Finding a crystal with a set mean nearest-neighbour distance among crystals of three elements

Among 11 crystals of three elements, which reaches a mean nearest-neighbour distance of 2.791 Å to within 0.030 Å? CP2K calculations with PBE+D3(BJ), one candidate at a time, will tell.

The mean atomic mass of each candidate is already known:

```
candidate              mean atomic mass (u)
MgAuSn (half-Heusler)                113.33
AgAu2Bi (P-6m2)                      177.70
Ga2SbAs (R3m)                         84.03
GaAlAs2 (R-3m)                        61.64
GaInO3 (R-3)                          46.51
In2Si2O7 (C2/m)                       36.16
Bi2TeO2 (I4/mmm)                     115.51
In4PN3 (P-43m)                        66.53
CsGaS2 (C2/c)                         66.69
GePbAs2 (P3m1)                       107.42
In2AsP (R3m)                          83.88
```

Among crystals of three elements, a higher mean atomic mass has mostly gone with a larger mean nearest-neighbour distance in earlier results, and the search uses this.

1. We start with In2Si2O7 and obtain 1.729 Å.
2. Since that is too low, AgAu2Bi, with a higher mean atomic mass of 177.70 u, is next. Result: 2.780 Å.

That is the crystal sought. Search complete after two runs.